The task is to pick, from 8 crystals that contain gallium, a crystal whose effective electron mass is 0.507 mₑ, within 0.020 mₑ. The effective electron mass is computed with PBE in FLEUR MaX-R8.1, one candidate after another. The atomic positions and cell shapes were taken from a prior PBEsol relaxation.

Earlier calculations give the minimum direct gap for every candidate, listed below.

\begin{tabular}{lrr}
\hline
candidate & structure & minimum direct gap (eV) \\
\hline
Al2GaAs3 & I-4m2 & 1.30 \\
GaBiO3 & cubic perovskite & 1.97 \\
AlGaSbAs & P3m1 & 0.31 \\
Ga2InN3 & P3m1 & 0.51 \\
ScGaSb2 & P3m1 & 0.72 \\
GaP & wurtzite & 1.40 \\
GaF3 & R-3c & 5.14 \\
GaN & wurtzite & 1.95 \\
\hline
\end{tabular}

To choose the next candidate, it helps that for crystals that contain gallium a larger minimum direct gap has mostly gone with a larger effective electron mass in earlier results.

Starting with Al2GaAs3, the calculated effective electron mass is 0.098 mₑ. Since the result is too low, I moved to a crystal with a larger minimum direct gap, namely GaF3 (5.14 eV), which gives 0.505 mₑ. That is within tolerance, so this crystal is the answer to the search.